The aim is to find, among 13 crystals of space group P3m1, one with a band gap of 2.6 eV (tolerance 0.1 eV). Each candidate is calculated in turn with HSE03 in VASP. Relaxation of the structures was done earlier with PBEsol.

Known values of the mean atomic mass for the candidates:

```
candidate   mean atomic mass (u)
Cd6Te2Se3S                   100
AlInSbAs                      85
InAlSb2                       96
MgCdSeS                       62
CdHgTeS                      118
GaInP2                        62
ScAuSe2                      100
ZnPbSeS                       96
Ga2BP3                        41
Ga3SbAs2                      80
ScAl2GaN4                     28
GaAlAs2                       62
HgPbSeS                      130
```

Earlier results for crystals of space group P3m1 show that those with a higher mean atomic mass mostly have a smaller band gap, which guides the choice.

Starting with CdHgTeS, the band gap comes out as 0.2 eV. Below the target, hence MgCdSeS next, whose mean atomic mass of 62 u is lower. Result: 2.6 eV. The target, 2.6 eV, is met within tolerance, so the search ends with this crystal after two runs.